## Crystals that contain chlorine: locating a target minimum direct gap

Which of 11 crystals that contain chlorine has a minimum direct gap of 4.17 eV, within 0.10 eV? Candidates are calculated one after another with HSE06@PBE in GPAW 26.7.0. The crystal structures had been relaxed with r2SCAN+D3(BJ) before these calculations. The mean atomic mass of each candidate is already known:

```
candidate	structure	mean atomic mass (u)
AsCl3	P2_12_12_1	45
TeCl	C2/m	82
AgBiCl2O	Cmcm	81
NbCl3O	P4_2/mnm	43
BeCl2	CdI2 type	27
Cd3Br4Cl2	P-1	81
Bi2Se2ICl	Pmn2_1	123
AuCl3	P2_1/c	76
ZrHfCl8	P2	55
AgBiPCl	R3m	96
SbSCl	Pnma	63
```

Within crystals that contain chlorine, earlier results link a higher mean atomic mass to a smaller minimum direct gap in most cases, which guides the choice of candidates.

For SbSCl, the first candidate, the calculation gives 2.46 eV. The value is below the target. A candidate with a lower mean atomic mass, NbCl3O at 43 u, gives 4.12 eV. The search ends here, since this crystal meets the target of 4.17 eV.